This entry determines, by calculations with PBEsol in the unnamed code, the share of Y replaced by Lu that brings the lattice parameter a of Y2O3 (R-3c) to 5.754 Å within 0.007 Å. The available runs are limited to the settings 0, 25, 75 and 100 %.

A first run at 75 % gives 5.647 Å. Since the result is too low and its trend with the setting is not yet known, a further run follows at 25 %, with 5.718 Å. The previous step moved towards the target without reaching it. Continuing to 0 % yields 5.753 Å. This falls within the tolerance of the target, so the search ends.

The runs described above are listed below in the order in which they were carried out.

| share replaced (%) | a (Å) |
|---|---|
| 75 | 5.647 |
| 25 | 5.718 |
| 0 | 5.753 |